Determining the biaxial strain in the (0001) plane that yields a target volume per atom in K3Li3AsP (R3m)

The aim is to determine the biaxial strain in the (0001) plane at which the volume per atom of K3Li3AsP (R3m) reaches 27.43 Å³ to within 0.05 Å³. The question is addressed through calculations with PBEsol in VASP. Runs were possible at -0.8, 0, +0.8 and +1.6 % only, and the discussion below is confined to these settings.

At +0.8 %, the initial calculation yields a value of 27.14 Å³. At +1.6 %, the calculation gives 27.44 Å³. This setting was selected because the preceding value was too low and because stretching a crystal usually gives it more volume. The deviation from the target is within the tolerance. The search is accordingly complete after two runs. Between the runs, interpolation gives about +1.573 % as the setting at which the value would be exactly 27.43 Å³.